Question: which of 14 crystals of space group Pmm2 that contain iridium reaches a longitudinal speed of sound of 3.55 km/s, within 0.05 km/s? Candidates are taken one by one and calculated with PET-OMat-S in UPET. Here are the mean nearest-neighbour distances of all candidates, taken from earlier calculations.

```
candidate,mean nearest-neighbour distance (Å)
Ta5NbPtIr,2.651
MnIrB4,1.893
IrMoSiGe,2.612
Ag2AuIr,2.812
Co2NiIr,2.526
AgIrWMo,2.779
Al4Ni2IrRu,2.522
PtIrWMo,2.747
NiIrSi2,2.378
PtIrSi2,2.424
Fe2Ni4PtIr,2.522
PdIrSi2,2.460
NbPtIrMo5,2.568
TaAgIrMo,2.803
```

For crystals of space group Pmm2 that contain iridium, earlier results suggest that mean nearest-neighbour distance and longitudinal speed of sound move in opposite directions: a larger mean nearest-neighbour distance usually means a lower longitudinal speed of sound. This is how the candidates are chosen.

For TaAgIrMo, the first candidate, the result is 4.43 km/s.

That is above the target, so the next candidate has a larger mean nearest-neighbour distance: Ag2AuIr, at 2.812 Å. It gives 3.54 km/s.

So this crystal meets the target 3.55 km/s, and no further candidates need to be checked.